The mean nearest-neighbour distance of Si3Ge3N8 (R-3m) should come to 1.8955 Å (tolerance 0.0030 Å). The share of Ge replaced by Zr is varied, and each setting is calculated with PBEsol in Quantum ESPRESSO. The available settings are 0, 33.3, 66.7 and 100 %, and no others can be run.

Run 1, at 100 %, yields 1.9698 Å. With the first run at the end of the range and the result too high, the search can only go one way. 33.3 % comes next and gives 1.9022 Å. Moving further in the same direction, to 0 %, gives 1.8848 Å. Result: no setting found. The target, 1.8955 Å, lies between what 0 % and 33.3 % give. These two are neighbours and both fall outside the tolerance. Of the two, 33.3 % is closer, at 1.9022 Å. A linear estimate places the target near 20 %.